Finding a crystal with a set band gap among crystals that contain selenium

Among 10 crystals that contain selenium, we look for one with a band gap of 0.91 eV within 0.10 eV. PBE0 calculations in VASP handle one candidate after the other.

Each candidate comes with a known mean atomic mass, listed below.

```
candidate,structure,mean atomic mass (u)
MgHgSe2,P-4m2,96
CaSe,CsCl type,60
GaSe,P6_3/mmc,74
SnSe2,CdI2 type,92
CaSe,zinc blende,60
MgSe,zinc blende,52
K2Se,antifluorite,52
PbSe,zinc blende,143
CdSe,NiAs type,96
SnSe,zinc blende,99
```

The search draws on a trend from earlier results: crystals that contain selenium with a higher mean atomic mass mostly have a smaller band gap.

1. First, we calculate K2Se and obtain 3.69 eV.
2. That is too high, so the next candidate has a higher mean atomic mass: SnSe, at 99 u. It gives 0.95 eV.

That matches the target of 0.91 eV within the tolerance, and the search ends after two runs.